The target was a density of 7.12 g/cm³, within 0.01 g/cm³, for HfPtS4 (P2/m), to be reached by choosing the biaxial strain in the (100) plane. The calculations were done with PBE+D3(BJ) in VASP 6.6.1. The settings open to the runs were limited to -1, 0, +1 and +2 %.

The first calculation was done at +1 % and gave 6.96 g/cm³. At this point the result was too low. It is known that stretching a crystal usually lowers its density, so the search moved to −1 %. This gave 7.12 g/cm³. The result matched the target of 7.12 g/cm³ within the tolerance, and no further runs were made.